Candidates are drawn from 10 crystals of 5 elements, and for each in turn the formation energy is calculated with LDA in GPAW 26.7.0. The aim is a value of −2.779 eV/atom, within 0.100 eV/atom.

Each candidate's mean atomic mass, known beforehand, is given in the table below.

```
candidate               mean atomic mass (u)
CsHgSbSe2S (Cmc2_1)                   107.54
TaWMoAs2P (Cm)                        106.93
GaIn3SbAs2P (Pm)                       89.60
Ta2NbW5C2N6 (I4mm)                     92.63
Ba4Sc2TaNbO12 (I4/mmm)                 55.25
Cs3RbWSeO6 (P3)                        70.25
HfSiGePbO8 (P-1)                       51.20
SrLaTiAlO6 (F-43m)                     39.74
Na4Ag4TeSe2S (I4mm)                    70.09
Al2Ga2In4Sb5As3 (Pm)                   92.89
```

Within crystals of 5 elements, earlier work shows that a higher formation energy is mostly found together with a higher mean atomic mass, and candidates are chosen accordingly. The search begins with GaIn3SbAs2P, which gives −0.182 eV/atom. The value lies above the target, so SrLaTiAlO6, whose mean atomic mass of 39.74 u is lower, is calculated next, giving −3.608 eV/atom. Drawing a straight line through the two latest results gives a mean atomic mass of roughly 51.80 u. HfSiGePbO8, with 51.20 u, is nearest among those remaining and returns −2.385 eV/atom. The search ended without a match. On the results so far and the rule that guided the search, the wanted crystal should have a mean atomic mass between 39.74 u and 51.20 u, but none of the untried candidates falls within that range. The closest result was that of HfSiGePbO8, at −2.385 eV/atom.